**Strain normal to the plane of Al3InO6 (Cm) as a function of biaxial strain in the (001) plane**

We search for the biaxial strain in the (001) plane that brings the strain normal to the plane of Al3InO6 (Cm) to -1.469 %. The tolerance is 0.100 %. All runs use PBEsol in VASP. Runs are possible only at -1.6, -0.8, +0.8 and +1.6 %.

We start at +0.8 %. The result is -0.721 %.
The value so far is too high. We know that a crystal that is stretched in a plane usually gets thinner across it. This points to +1.6 % as the next setting. It gives -1.444 %.
The result lies within the tolerance. No further runs are needed.